The question here is at which biaxial strain in the (0001) plane the density of VSnS4 (P3m1) reaches 4.25 g/cm³, within 0.01 g/cm³. Calculations with MACE-MPA-0+D3(BJ) in MACE are used to answer it. Calculations are available only at the following settings: -2.25, -1.5, -0.75 and 0 %.

A first calculation at 0 % yields 4.19 g/cm³. With the result too low, we can rely on a simple physical fact: stretching a crystal usually lowers its density. The setting that this suggests next is -0.75 %, and it gives 4.24 g/cm³. This is close enough to 4.25 g/cm³ to end the search, which took two runs in total.